## Finding the strain along [001] under uniaxial stress that gives SiGe2SnO8 (C2/m) a chosen uniaxial stress

Using MACE-MPA-0 in MACE 0.3.16, we look for the strain along [001] under uniaxial stress at which SiGe2SnO8 (C2/m) has a uniaxial stress of 1.13 GPa, give or take 0.20 GPa. In this workflow the setting can take the values -1, -0.5, +0.5 and +1 % and nothing in between.

We start at +1 % and obtain 2.06 GPa. So far the result is too high, and more stretching needs more tensile stress. The search therefore moves to +0.5 %, on the side that corrects this, and obtains 1.03 GPa. That is close enough to 1.13 GPa to fall within the tolerance, and the search stops after two runs. From interpolation between the runs, the setting for exactly 1.13 GPa is about +0.549 %.